Calculations with MACE-MPA-0 in MACE are used to find, among 11 crystals that contain gallium, one whose formation energy equals -0.362 eV/atom within 0.040 eV/atom. One candidate is calculated at a time. For reference, the volumes per atom of the candidates, taken from earlier calculations, are as follows.

```
candidate    structure  volume per atom (Å³)
Ga3BP3N             Cm                16.290
GaIn2Sb2As          Cm                31.745
Zr3TiAl3Ga          Pm                18.416
Ga2InP3         C222_1                22.788
Al3Ga4SbAs6      I-4m2                24.385
Al4GaInN6           Cm                11.625
Lu2GaInO6        P-3m1                13.618
Zn4GaRe          F-43m                13.928
GaAuTe2           P3m1                32.026
ScAl6GaN8         C2/m                 9.056
Ga4InSb4P          I-4                28.696
```

Among crystals that contain gallium, a larger volume per atom has mostly gone with a higher formation energy in earlier results, and the search uses this as a guide. The first candidate is Lu2GaInO6, with a formation energy of -2.594 eV/atom. This result is too low. A crystal with a larger volume per atom is therefore next. This is GaAuTe2, with a volume per atom of 32.026 Å³. It gives -0.209 eV/atom. A linear estimate from the last two results places the target near a volume per atom of 30.845 Å³. The closest remaining candidate is GaIn2Sb2As, at 31.745 Å³, which yields -0.169 eV/atom. The result for GaIn2Sb2As moved away from the target, contrary to the rule of thumb. The volume per atom therefore does not determine the outcome alone. As the result exceeds the target, the next candidate should have a smaller volume per atom. Ga4InSb4P, with 28.696 Å³, yields -0.179 eV/atom. To bring the result down, a crystal with a smaller volume per atom is chosen, namely Al3Ga4SbAs6 at 24.385 Å³, and it yields -0.352 eV/atom. As the result falls within the tolerance, this crystal is the one the search was for.